This search covers 13 crystals of space group Cmmm. We seek a mean nearest-neighbour distance of 3.0088 Å within 0.0300 Å. Each candidate is calculated in turn with PBE in GPAW. For each candidate, the known mean atomic mass is given below.

```
candidate     mean atomic mass (u)
Ge3SnTe4                    105.88
NbMo                         94.43
Ba2SrTi2SnO9                 48.05
Ba3Zr2SnO9                   57.14
TaVSe4                       91.30
ZnGe3O4                      43.41
ZrHfS4                       66.33
AlCu2Ir                      86.57
TiNb5N6                      49.70
ScHf                        111.72
Co2PtRh                     103.96
Li4BrCl3                     26.75
GeSnO4                       42.56
```

For crystals of space group Cmmm, mean atomic mass and mean nearest-neighbour distance mostly rise together in earlier results. A higher mean atomic mass therefore suggests a larger mean nearest-neighbour distance.

The first candidate is AlCu2Ir. Its mean nearest-neighbour distance comes out at 2.5551 Å.

Since the value is too low, we try ScHf. Its mean atomic mass of 111.72 u is higher. The result is 3.1048 Å.

By a straight line through the last two points, the target lies near a mean atomic mass of 107.33 u. We take Ge3SnTe4, with 105.88 u, and obtain 3.0138 Å.

This crystal is the one sought, and the search stops.